Goal: a lattice parameter a of 6.2095 Å for InNi2Sb (Heusler), within 0.0060 Å, set by pressure. All runs are PBEsol calculations in VASP. Only the following settings are available for runs: 0, 2, 4, 6 and 8 GPa.

The first run, at 0 GPa, gives 6.3026 Å. Pressure usually shortens the lattice parameters. As the value is too high, 4 GPa is the next setting to try. It gives 6.2400 Å.

From a straight line through the last two points, the target lies near 5.9 GPa. At 6 GPa, the nearest setting, the result is 6.2122 Å. With this result inside the tolerance, the search ends. It took three runs.

For reference, the runs described above are tabulated below in chronological order.

```
pressure (GPa),a (Å)
0,6.3026
4,6.2400
6,6.2122
```